The task is to find, among 11 films that contain phosphorus, a crystal whose minimum direct gap is 1.255 eV, with a tolerance of 0.030 eV. Each candidate is calculated in turn using PBEsol in VASP 6.6.1. Earlier calculations give the mean nearest-neighbour distance for every candidate, as set out in the following table.

| candidate | crystal structure | film | mean nearest-neighbour distance (Å) |
|---|---|---|---|
| In4CdP4Se(11-20) | R3m | 8.4 Å | 2.518 |
| In5Sb3P2(110) | – | 12 Å, P at the surface | 2.680 |
| GaInP2(100) | Pmn2_1 | 10.0 Å | 2.387 |
| CdSnP2(11-20) | P3m1 | 8.3 Å | 2.475 |
| AlBPN(010) | Cm | 6.1 Å | 1.714 |
| Na3P(0001) | P6_3/mmc | 13.2 Å | 2.877 |
| Ga3SbP2(11-20) | P3m1 | 8.0 Å | 2.386 |
| In3SbP2(100) | Imm2 | 8.6 Å | 2.575 |
| In2CuPS2(100) | I-4m2 | 8.0 Å | 2.379 |
| ScInPN(11-20) | R3m | 3.8 Å | 2.129 |
| In3SbAsP(010) | Imm2 | 10.9 Å | 2.619 |

The choice is guided by earlier results for films that contain phosphorus, in which those with a larger mean nearest-neighbour distance mostly have a smaller minimum direct gap. First, Na3P(0001) is calculated, giving 0.482 eV. Since the value falls short of the target, the next candidate should have a smaller mean nearest-neighbour distance. This is Ga3SbP2(11-20), at 2.386 Å, which yields 1.196 eV. The last two results, taken on a straight line, point to a mean nearest-neighbour distance of about 2.345 Å. We therefore take In2CuPS2(100), whose mean nearest-neighbour distance of 2.379 Å is nearest, and obtain 0.379 eV. With In2CuPS2(100) the value moved in the wrong direction, which shows that mean nearest-neighbour distance does not decide everything. The search continues. As the result lies below the target, the next choice is AlBPN(010), with a smaller mean nearest-neighbour distance of 1.714 Å. It gives 1.235 eV. The result fits the target, so this is the crystal in question. In all, four runs were made.